Finding the biaxial strain in its plane that gives AuBr (single layer) the wanted minimum direct gap

At which biaxial strain in its plane does the minimum direct gap of AuBr (single layer) come to 2.18 eV, within 0.01 eV? We answer this with PBE calculations in Quantum ESPRESSO. The workflow supports runs at -1, 0, +1 and +2 % and at no other settings.

We start at 0 %, which gives 2.09 eV. This is below the target, and one point is not enough to show which way to move. A second run at -1 % gives 2.04 eV. A straight line through the last two runs reaches the target at about +1.8 %. The nearest available setting is +2 %, which gives 2.18 eV. This meets the target of 2.18 eV within the tolerance, so no further runs are needed.

To keep things easy to follow, all runs are collected below in the order they were done.

```
strain (%)  minimum direct gap (eV)
0                              2.09
-1                             2.04
2                              2.18
```